Which of 14 crystals of space group Pmmn has a maximum zone-centre phonon frequency without LO shift of 729 cm⁻¹, within 20 cm⁻¹? I calculate the maximum zone-centre phonon frequency without LO shift with PET-OMat-S in UPET 0.3.1, one candidate at a time.

The following table lists the volume per atom for every candidate, as known from earlier calculations.

| candidate | volume per atom (Å³) |
|---|---|
| Al5Cu | 15.7 |
| CoCu2Sn | 13.7 |
| ScInN2 | 12.3 |
| Ni3Ru | 11.6 |
| Ni3Pd | 12.0 |
| GaPt2Bi | 20.4 |
| SnPbTeS | 30.0 |
| CoCu | 11.3 |
| CuAg2Sn | 17.9 |
| HfGeO4 | 10.9 |
| ZrTiSi2 | 16.7 |
| TaVNi4 | 12.4 |
| NiSi | 11.6 |
| Li2VAlO4 | 10.2 |

For crystals of space group Pmmn, earlier results suggest that the maximum zone-centre phonon frequency without LO shift is mostly lower where the volume per atom is larger. I let this guide the search.

My first calculation is for Ni3Pd, and it gives 259 cm⁻¹.

That is too low, so I turn to a crystal with a smaller volume per atom: Li2VAlO4, whose volume per atom is 10.2 Å³. It gives 732 cm⁻¹.

This crystal meets the requirement, so no further candidates need to be checked.